Hf2TiCN2 (I4mm): biaxial strain in the (001) plane required for a given density

Task: find the biaxial strain in the (001) plane that brings the density of Hf2TiCN2 (I4mm) to 10.961 g/cm³ (tolerance 0.020 g/cm³). Method: MACE-MPA-0, program: MACE. The calculations are restricted to the settings -1, -0.5, 0, +0.5 and +1 %.

At 0 %, the first run yields 10.926 g/cm³.

The value so far is too low. Since stretching a crystal usually lowers its density, the next run uses -0.5 %. It gives 11.004 g/cm³. No setting meets the tolerance. The target 10.961 g/cm³ lies between the results for -0.5 % and 0 %, which are neighbours, but neither result is close enough. The closest is 0 %, with 10.926 g/cm³. A straight line between the two results reaches the target at about -0.22 %.